Determination of the strain along [110] under uniaxial stress that gave GaAs (zinc blende) the wanted mean nearest-neighbour distance

At which strain along [110] under uniaxial stress does the mean nearest-neighbour distance of GaAs (zinc blende) come to 2.4822 Å, within 0.0010 Å? PET-OMat-S calculations in UPET were used to find out. The available runs covered -2.4, -1.2, 0, +1.2 and +2.4 %, and nothing in between or beyond.

The first run, at +2.4 %, gave 2.4925 Å. Because stretching a crystal usually moves its atoms apart, and because the value so far was too high, the search continued with 0 %. This run gave 2.4921 Å. Moving further in the same direction, a run at -2.4 % yielded 2.4717 Å. By linear estimate from the two latest runs, the target lay near -1.2 %. The next run used -1.2 % and gave 2.4817 Å. This was within the tolerance, and the search ended after four runs.

The runs described above are listed below in the order in which they were carried out.

```
strain (%)  mean nearest-neighbour distance (Å)
2.4                                      2.4925
0                                        2.4921
-2.4                                     2.4717
-1.2                                     2.4817
```